The task is to find the strain along [1-100] under uniaxial stress that brings the volume per atom of Bi2Te2Se (R3m) to 31.473 Å³, within 0.020 Å³, with PBE+D3(BJ) calculations in VASP. Calculations are available only at -1.6, -0.8, 0, +0.8 and +1.6 %.

The search starts at +1.6 %, which gives 31.805 Å³.

Since stretching a crystal usually gives it more volume and the present value is too high, +0.8 % is the natural next setting. It yields 31.722 Å³.

By a linear estimate from the last two runs, the target lies at about -1.60 %. The nearest setting, -1.6 %, yields 31.474 Å³.

This falls within the tolerance, which concludes the search.

All runs are collected in the table below, in chronological order.

```
strain (%),volume per atom (Å³)
1.6,31.805
0.8,31.722
-1.6,31.474
```